# Finding the biaxial strain in the (0001) plane that gives Zn2Cd2Te3Se (R3m) the wanted mean nearest-neighbour distance

This part looks for the biaxial strain in the (0001) plane that gives Zn2Cd2Te3Se (R3m) a mean nearest-neighbour distance of 2.627 Å, within 0.001 Å. All runs use PBE in SIESTA 5.4.2. The settings we can compute are limited to -3.6, -2.4, -1.2 and 0 %.

At -3.6 %, the first run gives 2.616 Å. So far the result is too low. We know that stretching a crystal usually moves its atoms apart, and that points the search toward -2.4 %. The run with -2.4 % gave 2.627 Å. This is close enough to the target of 2.627 Å, and the search ends after two runs.